## Finding the thickness of a film with (11-20) faces at which HfTaN2 (P-6m2) reaches a target mean nearest-neighbour distance

At which thickness of a film with (11-20) faces does the mean nearest-neighbour distance of HfTaN2 (P-6m2) reach 2.0959 Å, within 0.0040 Å? Calculations with PET-OMat-S in UPET 0.3.1 answer this. Runs can only be done at 4.6, 6.1, 7.6 and 9.1 Å. Nothing in between is available.

The search begins at 7.6 Å, with a result of 2.1209 Å. Too high so far, and one run alone gives no direction. At 4.6 Å, the second run yields 2.0532 Å. With the target bracketed by 4.6 Å and 7.6 Å, the next setting is 6.1 Å. The result is 2.0950 Å. This meets the tolerance, which ends the search after three runs.